Which of the crystals of two elements has the wanted transverse speed of sound

Which of 13 crystals of two elements has a transverse speed of sound of 3.616 km/s, within 0.070 km/s? To find out, we calculate the transverse speed of sound with LDA in VASP for one candidate after another.

The mean nearest-neighbour distance of each candidate is known from earlier calculations and is listed below.

```
candidate,structure,mean nearest-neighbour distance (Å)
LiPt7,Fm-3m,2.73
Cr3Ge2,P-6m2,2.30
Fe3Au,Cu3Au type,2.59
SiGe2,Pmn2_1,2.39
PdAs2,C2/c,2.41
OsAs2,Pnnm,2.43
CaLa,P4/mmm,3.56
SnO2,rutile,2.05
SiSn,P-6m2,2.47
SnTe,rock salt,3.12
CdO,rock salt,2.33
TaSi,Cmmm,2.57
ZnHg,P4/mmm,2.78
```

We rely on a trend seen in earlier results for crystals of two elements. Those with a larger mean nearest-neighbour distance mostly have a lower transverse speed of sound. For the first candidate, SnTe, the transverse speed of sound comes out as 2.202 km/s. Since the value falls short of the target, PdAs2 was taken next because of its smaller mean nearest-neighbour distance of 2.41 Å. The result is 2.471 km/s. Too low. Moving to a smaller mean nearest-neighbour distance, the search takes SnO2, at 2.05 Å, which returns 3.636 km/s. The search therefore ends with this crystal.